Using PET-OMAD-S in UPET 0.3.1, we vary the share of P replaced by B for TaWMo2P4 (Pmm2) until its lattice parameter c comes to 11.09 Å, within 0.01 Å. The set of possible settings is limited to 0, 6.25, 12.5 and 25 %.

Starting at 25 %, we get 10.95 Å. Starting from an extreme setting gave a value that is too low. That leaves settings on one side only, and the next run, with 6.25 %, gives 11.09 Å. This meets the target of 11.09 Å within the tolerance, so no further runs are needed. In total the search took two runs.